## Finding the strain along [010] under uniaxial stress at which NbW3Si8 (Cmmm) reaches a target density

The task is to bring the density of NbW3Si8 (Cmmm) to 8.725 g/cm³, within 0.008 g/cm³, by changing the strain along [010] under uniaxial stress. Each run is a PBEsol calculation in VASP. The choice is limited to -1, 0, +1 and +2 %. A run at a setting in between is not possible.

The first setting is 0 %. It gives 8.833 g/cm³. With the value too high, and knowing that stretching a crystal usually lowers its density, we choose +1 %. This run gives 8.780 g/cm³.

The linear estimate from the last two runs is about +2.0 %. The closest setting we can use is +2 %. There the result is 8.728 g/cm³. The result lies within the tolerance of the target value. We stop.